At which biaxial strain in the (0001) plane would the mean nearest-neighbour distance of Li8GeO6 (R-3) come to 1.909 Å, within 0.002 Å? We answered this with PET-OMat-S+D3(BJ) runs in UPET 0.3.1. The available runs covered -0.8, 0, +0.8 and +1.6 % and no other settings.

Starting at +1.6 %, we obtained 1.921 Å. Because stretching a crystal usually moves its atoms apart, and the value so far was too high, we moved to 0 %. It gave 1.896 Å. A straight line through the last two runs reached the target at about +0.83 %. The nearest available setting was +0.8 %, which gave 1.908 Å. The value was within the tolerance, which ended the search.